Finding the share of Mo replaced by Ta that gives WMo3 (Cmmm) the wanted lattice parameter c

This entry tracks the search for the share of Mo replaced by Ta that brings the lattice parameter c of WMo3 (Cmmm) to 8.864 Å, within 0.003 Å, using PET-OMAD-S calculations in UPET. Keep in mind that results exist only at 0, 3.7, 8.33 and 16.67 %.

The first run, at 16.67 %, gives 8.922 Å.
An extreme setting was tried first. The value there is too high. Only one direction is left open. Setting 8.33 % is run next. It yields 8.892 Å.
A linear estimate from the last two runs points to about 0.5 %. We use 0 %, the closest setting available, and get 8.866 Å.
That result is within the tolerance, which ends the search.